**Finding the share of P replaced by Sb that gives GaB3P4 (P-43m) a chosen Debye temperature**

The task is to find the share of P replaced by Sb at which GaB3P4 (P-43m) has a Debye temperature of 593.80 K, to within 10.00 K. The calculations use MACE-MPA-0 in MACE 0.3.16. Only the following settings are available for runs: 0, 25, 75 and 100 %.

The run at 25 % comes first and gives 417.09 K. Too low, but a single point says nothing about the slope. We therefore run at 100 %, which gives 307.15 K. The last step went the wrong way, so we try 0 %, on the other side. This gives 591.10 K. Since this is within the tolerance, the search is finished after three runs.